Which of 14 crystals that contain barium has a band gap of 1.98 eV, within 0.10 eV? We calculate the band gap for one candidate at a time, with PBEsol in Quantum ESPRESSO 7.5. Earlier calculations give the following mean nearest-neighbour distance for the candidates:

```
candidate           mean nearest-neighbour distance (Å)
BaSrHfSnO6 (F-43m)                               2.2250
Ba3Al2Pb2 (Immm)                                 3.0871
BaTiSO2 (Pmm2)                                   2.1647
BaS3 (P-42_1m)                                   2.3583
Ba2ScNbO6 (Amm2)                                 2.1339
BaNi2GeAs (C2/m)                                 2.5160
Ba2VBiN4 (P4mm)                                  2.2070
Ba2ScRuO6 (Fm-3m)                                2.1516
Ba2CaTi3O9 (Cmm2)                                2.0426
BaHfAl2O6 (I-42m)                                2.0168
BaZn2As2 (I4/mmm)                                2.7211
Ba4Y2ScInSe10 (Cm)                               2.8089
BaMgSn2O6 (P4/mmm)                               2.1894
BaHgO2 (R-3m)                                    2.1403
```

Earlier results show that for crystals that contain barium the mean nearest-neighbour distance and the band gap mostly move in opposite directions: a larger mean nearest-neighbour distance, a smaller band gap. The choice follows this rule.

The first candidate is Ba2ScRuO6, with a band gap of 0.00 eV. The value falls short, so we choose a smaller mean nearest-neighbour distance. BaHfAl2O6, with 2.0168 Å, gives 3.46 eV. A linear estimate from the last two results places the target near a mean nearest-neighbour distance of 2.0745 Å. The closest remaining candidate is Ba2CaTi3O9, at 2.0426 Å, which gives 1.93 eV. This crystal is therefore the one looked for. Search complete after three runs.